Dependence of the volume per atom of ZrBeSi (P6_3/mmc) on biaxial strain in the (10-10) plane

Calculations with revTPSS, carried out in VASP, are used to find the biaxial strain in the (10-10) plane that brings the volume per atom of ZrBeSi (P6_3/mmc) to 14.477 Å³, within 0.030 Å³. Runs exist for -1.5, -0.75, 0, +0.75 and +1.5 % only.

A first calculation at 0 % returns 14.328 Å³. So far the result is too low, and stretching a crystal usually gives it more volume. The search therefore moves to +0.75 %, which gives 14.493 Å³. With that, the result lies within the tolerance, and the search stops after two runs.